## Si3Sn2C5 (R3m): the biaxial strain in the (10-10) plane for a given volume per atom

The question is which biaxial strain in the (10-10) plane brings the volume per atom of Si3Sn2C5 (R3m) to 13.10 Å³ within 0.03 Å³. It is answered by runs with PBEsol in VASP. The available settings are limited to 0, +1, +2 and +3 %.

The search starts at 0 %. The result is 12.50 Å³. So far the value is too low. It is known that stretching a crystal usually gives it more volume. This points to +2 % as the next setting. The result is 12.89 Å³. A linear estimate from the last two runs puts the target at about +3.1 %. The closest setting on offer is +3 %. It gives 13.09 Å³. The result is close enough to the target. No further runs are needed.